The aim is to find the biaxial strain in the (001) plane that brings the volume per atom of ZrTa4C5 (C2/m) to 11.70 Å³, to within 0.02 Å³. Calculations use PET-MAD-S 1.6 in UPET. The available settings are 0, +0.8, +1.6 and +2.4 %, and runs are limited to these.

The first run, at 0 %, gives 11.46 Å³.

Next comes +1.6 %, chosen because stretching a crystal usually gives it more volume and the value so far is too low. This run gives 11.71 Å³.

The target of 11.70 Å³ is thus met within the tolerance after two runs.